For Al (fcc), the isotropic strain is varied until the shortest interatomic distance is 2.777 Å within 0.005 Å. Each run is an r2SCAN calculation in the unnamed code. Calculations are available at -3.26, -1.57, -1.09, -0.62, 0 and +2.13 % and at no other settings.

The first run, at 0 %, gives 2.823 Å. Next run: -1.57 %, chosen because the value is too high and stretching the lattice lengthens the bonds. It gives 2.780 Å. Close enough to 2.777 Å, and the search stops here.